### A target net spin moment per atom among crystals of space group P4/mmm

We search 8 crystals of space group P4/mmm for a net spin moment per atom of 1.61 μB, with a tolerance of 0.05 μB. Candidates are calculated one by one using WC in GPAW. Structure relaxation was done separately, with PBE, before these runs. For each candidate the density of states near the Fermi level is already known from previous calculations, as shown below.

```
candidate  DOS within 0.2 eV of the Fermi level (states/eV per atom)
FeCu3                                                           0.63
Fe2CoNi                                                         1.22
MnNi2Mo                                                         0.89
MnCu3                                                           0.55
Al2CoRh                                                         0.35
Mn2FeNi                                                         0.99
MnFe2Ni3                                                        1.08
MnFe2Pt3                                                        0.72
```

Earlier results for crystals of space group P4/mmm show that those with a higher density of states near the Fermi level mostly have a larger net spin moment per atom. This guides the choice of the next candidate.

We start with MnCu3 and obtain a net spin moment per atom of 0.90 μB. We need a higher value and therefore a higher density of states near the Fermi level. The next candidate, MnNi2Mo (0.89 states/eV per atom), yields 0.97 μB. The value is too low. Fe2CoNi, with a higher density of states near the Fermi level of 1.22 states/eV per atom, comes next and gives 1.98 μB. Drawing a straight line through the last two results gives a density of states near the Fermi level of about 1.10 states/eV per atom for the target. Next, then, is MnFe2Ni3 (1.08 states/eV per atom), with 1.46 μB. This search ends after four runs with no match for the target of 1.61 μB. By the search rule, the density of states near the Fermi level of the wanted crystal should lie between 1.08 states/eV per atom and 1.22 states/eV per atom. No candidate left on the list has a density of states near the Fermi level there. The best result so far was that of MnFe2Ni3, at 1.46 μB.